The biaxial strain in the (001) plane at which GeC (zinc blende) reaches the target density

For GeC (zinc blende), the density is to be brought to 5.74 g/cm³, within 0.01 g/cm³, by varying the biaxial strain in the (001) plane. Calculations with PBEsol in VASP supply the values. Only the settings 0, +1, +2 and +3 % can be computed.

Run one is made at 0 % and gives 5.91 g/cm³. The current result is too high, and stretching a crystal usually lowers its density. This points to +1 % as the next setting. The run there gives 5.84 g/cm³. By a linear estimate from the two most recent runs, the target lies at about +2.4 %. At +2 %, the nearest available setting, the result is 5.77 g/cm³. The last step went the right way but not far enough. The next run, at +3 %, gives 5.70 g/cm³. The results for +2 % and +3 %, two neighbouring settings, enclose the target of 5.74 g/cm³, yet neither is within the tolerance. No setting is found. The best available is +2 %, with 5.77 g/cm³. Linear interpolation between the two suggests about +2.4 %.